Crystals that contain oxygen screened for a given density

This search went through 14 crystals that contain oxygen to find one with a density of 6.272 g/cm³, within 0.100 g/cm³, with the density obtained for each candidate in turn from MACE-MPA-0+D3(BJ) calculations in MACE 0.3.16. The mean atomic mass of each candidate was already known and is listed below.

```
candidate          structure  mean atomic mass (u)
AlGaO3                    Pm                 28.94
CaLiSnHO4               P2_1                 28.84
Zn2In2CdO6               R3m                 51.71
LiTaO3                   R-3                 47.18
SiGe2SnO8               Cmm2                 35.00
Ba2HfTiO6             P4/mmm                 59.70
LiTaO3      cubic perovskite                 47.18
MgZnSn2O4             P4/nmm                 48.89
BiClO                   Pnma                 86.81
AsP2H5O10                P-1                 16.77
HfGeSn2O8               P2/m                 51.38
Li2ZrO3                 C2/c                 25.52
LaLuY2O6                  Pm                 58.77
Ba2YTaO6               Fm-3m                 64.05
```

For crystals that contain oxygen, earlier results had shown that the mean atomic mass and the density mostly rose together, with a higher mean atomic mass giving a higher density. We relied on this when choosing. The first candidate was CaLiSnHO4, whose density came out at 3.811 g/cm³. Since the value was too low, the next candidate had a higher mean atomic mass. This was LaLuY2O6, with a mean atomic mass of 58.77 u, and it gave 6.982 g/cm³. Drawing a straight line through the last two results gave a mean atomic mass of about 52.07 u for the target. We chose Zn2In2CdO6, whose mean atomic mass of 51.71 u was nearest among those left, and obtained 6.231 g/cm³. This was the crystal we had been looking for, and the search ended there.